Goal: a lattice parameter a of 3.7776 Å for Pb (bcc), within 0.0300 Å, by adjusting the share of Pb replaced by Ag. All runs use EAM in LAMMPS. The available settings are 0, 25, 50, 75 and 100 %. I cannot run the calculation at any other value.

My first run is at 50 % and gives 3.5907 Å. That is too low, and one run does not tell me which way to go, so I make a second run at 100 %. It gives 3.2817 Å. A linear estimate from the last two runs puts the target near 20 %, so I run at 25 %, the closest setting available. It gives 3.7788 Å. That is within the tolerance, so the search stops here.